rVV10 calculations in the unnamed plane-wave code, done one candidate at a time, are used to find which of 8 crystals that contain copper has an elastic constant C13 within 1 GPa of 19 GPa. From earlier calculations we already know the formation energy of every candidate, as the following table shows.

```
candidate	formation energy (eV/atom)
Cu2GeCl6 (R-3)	-0.791
ZrCu2Cl6 (R-3)	-1.374
TiCu (NiAs type)	0.336
CrCu2S4 (P-42m)	-0.484
CuH12C4N20Cl2 (P4nc)	-0.030
Cu2SnCl6 (R-3)	-0.890
CuH12C4N20F2 (P4nc)	-0.111
CoCuSe2 (P-4m2)	-0.053
```

We can use a trend from earlier results for crystals that contain copper: those with a higher formation energy mostly show a higher elastic constant C13. First, CrCu2S4 is calculated, with a result of 10 GPa. The value is too low. CuH12C4N20F2, whose formation energy is higher at -0.111 eV/atom, comes next and gives 19 GPa. This crystal meets the target within the tolerance, and no further candidates need to be checked.